The search is for a crystal among 11 crystals that contain indium whose formation energy is −2.05 eV/atom, within 0.10 eV/atom. Candidates are calculated one at a time with SevenNet-l3i5 in SevenNet 0.13.0.

The mean nearest-neighbour distance of every candidate is known from previous calculations and is collected in the following table.

| candidate | structure | mean nearest-neighbour distance (Å) |
|---|---|---|
| CaAl2In2 | Imm2 | 2.8421 |
| AlGa2InSb2As2 | Cm | 2.5662 |
| In2AuSb3 | P-3m1 | 2.9302 |
| InBi | P4/nmm | 3.1437 |
| ScInN2 | Pmm2 | 2.2871 |
| GaInCdSe4 | I-4 | 2.5181 |
| Sc2GaInN4 | P2/m | 2.2341 |
| ScAl2InO6 | Imm2 | 1.9442 |
| YInN2 | I4_1/amd | 2.3169 |
| GdInO3 | C2/m | 2.1725 |
| GaInTe2 | I222 | 2.8995 |

Among crystals that contain indium, a larger mean nearest-neighbour distance has mostly gone together with a higher formation energy in earlier results, and the choice of candidates follows this trend. First, In2AuSb3 is calculated. Its formation energy comes out as −0.05 eV/atom. The result is too high. The next candidate therefore has a smaller mean nearest-neighbour distance: GdInO3, at 2.1725 Å, which gives −2.43 eV/atom. A straight line through the last two results puts the target at a mean nearest-neighbour distance of about 2.2935 Å. Among the crystals left, ScInN2 comes nearest, with 2.2871 Å, and it gives −0.81 eV/atom. A straight line through the last two results suggests a mean nearest-neighbour distance near 2.1994 Å. Sc2GaInN4, at 2.2341 Å, is the nearest remaining candidate and yields −0.88 eV/atom. After four runs, the search closes without a crystal of the required kind. The rule applied throughout, together with the values obtained, points to a mean nearest-neighbour distance between 2.1725 Å and 2.2341 Å, yet no remaining candidate lies in that range. Of the computed crystals, GdInO3 comes nearest, with −2.43 eV/atom.